The task is to find the biaxial strain in the (001) plane that brings the volume per atom of Si3Ge3SnC (Cm) to 19.552 Å³ within 0.030 Å³. I use PBE in VASP for each run. For the calculations, I am limited to -2.25, -1.5, -0.75 and 0 %.

At 0 % I obtain 19.904 Å³. With the value too high, I use the fact that stretching a crystal usually gives it more volume and pick -1.5 % next. This gives 19.553 Å³. I am now within the tolerance of the target and stop after two runs.